Which of 13 crystals of space group C222 has a formation energy of −0.65 eV/atom, within 0.10 eV/atom? The formation energy is calculated with SevenNet-0 in SevenNet 0.13.0, one candidate at a time. Table: mean nearest-neighbour distance for each candidate, taken from earlier calculations.

| candidate | mean nearest-neighbour distance (Å) |
|---|---|
| ZrTi3O8 | 1.959 |
| Al8NiCuIr2 | 2.538 |
| AuPtSn8 | 2.842 |
| TiSi2O6 | 1.650 |
| Ta2NbSi6 | 2.583 |
| Zr2GeO6 | 1.855 |
| TiGe2O6 | 1.758 |
| Ta2NbGe6 | 2.684 |
| W2MoSi6 | 2.561 |
| TiC2O6 | 1.430 |
| AlGa2In3Sb6 | 2.755 |
| Hf2GeO6 | 1.839 |
| Al6P5N | 2.195 |

For crystals of space group C222, earlier results link mean nearest-neighbour distance and formation energy: where the mean nearest-neighbour distance is larger, the formation energy is mostly higher. This trend guides the choice.

We start with W2MoSi6 and obtain −0.43 eV/atom.

Too high, so we move to a smaller mean nearest-neighbour distance. For Al8NiCuIr2, with 2.538 Å, the result is −0.58 eV/atom.

That meets the tolerance. The search ends here after two runs.